The volume per atom of Ge2Pb5C3 (R3m) should come to 22.956 Å³, within 0.070 Å³. The question is which pressure achieves this. Runs with PBE in VASP are used to find out. Settings are fixed in advance. They are 0, 1, 2 and 3 GPa, and runs are possible at these only.

First run: at 0 GPa, the value is 24.024 Å³. The value so far is too high. It is known that pressure lowers the volume per atom. The next setting is therefore 2 GPa. It gives 22.976 Å³. This is within the tolerance. The search ends.